Which of these 12 crystals that contain lead comes to an elastic constant C11 of 101 GPa within 8 GPa? Candidates are taken one at a time, with MACE-MPA-0 calculations in MACE 0.3.16.

Values of formation energy already calculated for the candidates:

```
candidate	structure	formation energy (eV/atom)
Sn2PbO4	P4_2/mbc	-1.279
SrSc2PbO6	P4/mmm	-2.532
PbSe	rock salt	-0.576
PbAs2O6	P-31m	-1.445
MgSnPbTe3	P3m1	-0.512
ZnPb3Se4	R-3m	-0.497
InAgPb2	P-6m2	0.093
Ti2SnPbO6	P4/mmm	-2.388
La2SnPbO6	R-3	-2.527
Sc2CdPbO6	P-6m2	-2.096
GePb2C	P3m1	0.945
GePb6C5	P31m	1.261
```

The choice is steered by earlier results for crystals that contain lead, in which formation energy and elastic constant C11 mostly move in opposite directions, a higher formation energy going with a lower elastic constant C11.

Starting with PbAs2O6: 236 GPa. Too high. Moving to a higher formation energy, we try GePb2C (0.945 eV/atom), which gives 71 GPa. Linear estimate from the last two results: a formation energy of about 0.510 eV/atom. The closest remaining candidate is InAgPb2, at 0.093 eV/atom, which gives 40 GPa. InAgPb2 went the wrong way, contrary to the rule of thumb. Clearly formation energy does not settle the matter on its own, and we carry on. As the result is below the target, the next candidate should have a lower formation energy. PbSe, at −0.576 eV/atom, comes out at 97 GPa. That is the one. Four runs in all.